To find a minimum direct gap of 1.43 eV within 0.09 eV among 10 crystals that contain tungsten, we calculated the candidates one at a time with HSEsol in the unnamed code. These calculations start from structures that were relaxed with rVV10 beforehand. The candidates and their known values of mean atomic mass are listed below.

```
candidate  structure  mean atomic mass (u)
WMo3Se8        P-6m2                 91.95
WSe2             R3m                113.93
WMoO6         P2_1/m                 46.97
W2TeSe3         C2/m                122.03
W2TeSe3         Imm2                122.03
WMo3Se6S2       P3m1                 84.14
WMo3O12           Pm                 41.48
Cr3WO12           Pm                 33.24
WMo3S8         P-6m2                 60.68
WTe2             R3m                146.35
```

Earlier results for crystals that contain tungsten show that those with a higher mean atomic mass mostly have a smaller minimum direct gap. This helps decide which candidate to try next.

1. The first candidate is W2TeSe3 (C2/m), with a minimum direct gap of 1.61 eV.
2. Since that is too high, we pick WTe2, whose mean atomic mass is higher at 146.35 u. Its result is 1.47 eV.

This crystal is the one we were after, and the search ends.